Goal: a net spin moment per atom of 0.290 μB (tolerance 0.003 μB) for CrB (Cmcm), by adjusting the thickness of a film with (001) faces. Method: PBEsol in GPAW 26.7.0. Calculations can be carried out at 4.3, 5.8, 7.2 and 8.7 Å and at no other setting.

I began with a run at 7.2 Å, which gave 0.281 μB. With the value too low and only one run done, I chose 8.7 Å as a probe. It gave 0.194 μB. That moved away from the target. I turned to the other side and tried 5.8 Å, which gave 0.289 μB. The result lies within the tolerance of the target, so no further runs are needed.

Below I list the complete set of runs described so far, ordered as they were made.

```json
[
  {"thickness (Å)": 7.2, "net moment per atom (μB)": 0.281},
  {"thickness (Å)": 8.7, "net moment per atom (μB)": 0.194},
  {"thickness (Å)": 5.8, "net moment per atom (μB)": 0.289}
]
```